# Finding the biaxial strain in the (0001) plane that gives ZnSiN2 (R-3m) the wanted band gap

The task is to find out at which biaxial strain in the (0001) plane the band gap of ZnSiN2 (R-3m) equals 2.282 eV, within 0.020 eV, using calculations with LDA in Quantum ESPRESSO. A different method, PBE, was used earlier to relax the crystal structures. We can only run the calculations at the following settings: -3, -2, -1 and 0 %. Values in between are not available.

At 0 %, the first calculation gives 2.004 eV.

Here is what we know so far: the first run used the end of the range, and its value is too low. The remaining settings all lie on one side of it. Trying −2 % next, we get 2.272 eV.

That is close enough to the target of 2.282 eV, so the search stops here after two runs.